## Identification of a crystal with a prescribed minimum direct gap among crystals that contain phosphorus

To identify which of 10 crystals that contain phosphorus reaches a minimum direct gap of 1.1 eV within 0.1 eV, the minimum direct gap is calculated candidate by candidate with PBEsol as implemented in Quantum ESPRESSO 7.5. For each candidate, the formation energy obtained in earlier calculations is given in the table below.

```
candidate	formation energy (eV/atom)
AlInSbP (Pmm2)	-0.1796
Li4PC2N3 (Amm2)	-0.4762
Ga3As2P (I-4m2)	-0.3416
In5AsP4 (R3m)	-0.2021
Si2P2S (Cmc2_1)	-0.2749
Zn2Sn2AsP3 (C2)	-0.1737
B6AsP5 (Cm)	-0.3630
InPO4 (P3_121)	-2.0318
NbRuP (half-Heusler)	-0.6009
AlPS4 (I-4)	-0.5883
```

Earlier results indicate that, within crystals that contain phosphorus, the minimum direct gap mostly falls as the formation energy rises: those with a higher formation energy have a smaller minimum direct gap. The search was directed on this basis. The first crystal examined is Ga3As2P, and its minimum direct gap is 0.8 eV. This result is too low, so a crystal with a lower formation energy is taken next: Li4PC2N3, with a formation energy of -0.4762 eV/atom. It gives 2.1 eV. A straight line through the last two results places the target at a formation energy of about -0.3727 eV/atom. Of the remaining candidates, B6AsP5 comes nearest (-0.3630 eV/atom) and gives 1.1 eV. The target of 1.1 eV is reached within the tolerance, and the search was completed after three runs with this crystal.